Finding a crystal with a target elastic constant C33 among crystals of space group P3m1

The task: among 13 crystals of space group P3m1, find one with an elastic constant C33 of 516.17 GPa, within 10.00 GPa. Each candidate takes a PET-MAD-S 1.6 calculation in UPET, run one after another.

Each candidate's mean nearest-neighbour distance is known from earlier calculations and is shown below.

| candidate | mean nearest-neighbour distance (Å) |
|---|---|
| AlWCN | 1.954 |
| Zr4Ge3Sn | 2.702 |
| Nb5MoAs3C3 | 2.339 |
| MgCd3Se2S2 | 2.548 |
| ZnCdHgTe3 | 2.740 |
| Ga6SbAs3N2 | 2.220 |
| Ca2BiCl | 2.900 |
| Zn3CdTe2Se2 | 2.555 |
| Y3Al2InN6 | 2.069 |
| Al3CuIrMo3 | 2.577 |
| Zn2Hg4Te3S3 | 2.584 |
| Al5In3Sb8 | 2.709 |
| AlWC2 | 1.977 |

Earlier results show a rule for crystals of space group P3m1: if the mean nearest-neighbour distance is larger, the elastic constant C33 is mostly lower. The choice follows this rule.

1. Starting with Zr4Ge3Sn, we get an elastic constant C33 of 182.71 GPa.
2. That is too low, so the next crystal should have a smaller mean nearest-neighbour distance: AlWC2, with 1.977 Å. It gives 142.31 GPa.
3. The rule of thumb fails for AlWC2: its result moved away from the target. The mean nearest-neighbour distance is not the whole story, so we go on. Since the value is too low, the next candidate has a smaller mean nearest-neighbour distance: AlWCN with 1.954 Å, giving 519.49 GPa.

This crystal meets the target within the tolerance, and the search ends after three runs.